Progress on finding the thickness of a film with (001) faces that gives NaCl (rock salt) the wanted band gap

The question for this part of the work was at what thickness of a film with (001) faces the band gap of NaCl (rock salt) comes to 5.20 eV, within 0.01 eV. We answered it with PBEsol calculations in SIESTA 5.4.2. Our runs are restricted to 5.6, 8.4, 11.2 and 14 Å, which means any answer must come from among these points.

The first run, at 11.2 Å, gave 5.24 eV.

The result lay too high. To learn which way to move, we ran a second calculation at 5.6 Å, giving 5.42 eV.

That step was in the wrong direction, and turning to the other side at 14 Å gave 5.20 eV.

This lies within the tolerance, so the search ended here after three runs.